### Which of the crystals that contain oxygen has the wanted band gap?

We looked for a crystal among 13 crystals that contain oxygen whose band gap is 3.8 eV, with a tolerance of 0.2 eV. Each candidate was calculated in turn with LDA in SIESTA 5.4.2.

Here are the formation energies of all the candidates, as found in earlier calculations.

```json
[
  {"candidate": "Sr4As2O", "structure": "I4/mmm", "formation energy (eV/atom)": -1.8911},
  {"candidate": "NaNbO3", "structure": "P4/mbm", "formation energy (eV/atom)": -2.8831},
  {"candidate": "SiP2O7", "structure": "P6_3/m", "formation energy (eV/atom)": -2.6081},
  {"candidate": "Ba2BiSbO6", "structure": "R-3", "formation energy (eV/atom)": -2.3876},
  {"candidate": "InAuO", "structure": "P4/mmm", "formation energy (eV/atom)": -0.1395},
  {"candidate": "Ti2NbVO8", "structure": "C2/m", "formation energy (eV/atom)": -3.2334},
  {"candidate": "LiFeAsO4", "structure": "Pnma", "formation energy (eV/atom)": -1.6457},
  {"candidate": "MgSnO3", "structure": "P4mm", "formation energy (eV/atom)": -2.0325},
  {"candidate": "BSbO4", "structure": "I4_1/amd", "formation energy (eV/atom)": -2.0080},
  {"candidate": "BaCaZr2O6", "structure": "I-42m", "formation energy (eV/atom)": -3.7722},
  {"candidate": "ZrHfSO", "structure": "P3m1", "formation energy (eV/atom)": -2.2656},
  {"candidate": "SrPdO2", "structure": "P4/mmm", "formation energy (eV/atom)": -2.0530},
  {"candidate": "Sr3P2O8", "structure": "R-3m", "formation energy (eV/atom)": -3.3380}
]
```

Earlier results for crystals that contain oxygen show that those with a higher formation energy mostly have a smaller band gap. We used this to guide which candidate to try. For NaNbO3, our first candidate, we get a band gap of 1.6 eV. That falls short of the target. Moving to a lower formation energy, we tried BaCaZr2O6 at -3.7722 eV/atom, which gives 3.7 eV. Since this is within the tolerance of the target, we can stop here.